Control of density in AlBN2 (P3m1) by pressure

Calculations with PBE+D3(BJ) in Quantum ESPRESSO are used to find the pressure that brings the density of AlBN2 (P3m1) to 2.479 g/cm³ within 0.010 g/cm³. Calculations are available only at the following settings: 0, 1.5, 3 and 4.5 GPa.

A first calculation at 3 GPa yields 2.658 g/cm³.

With the result too high, the next setting is chosen on the side indicated by physics: pressure raises the density. The run at 1.5 GPa returns 2.578 g/cm³.

A straight line through the last two runs reaches the target at about -0.4 GPa. The nearest available setting is 0 GPa, which gives 2.472 g/cm³.

The result is close enough to the target, and the search stops after three runs.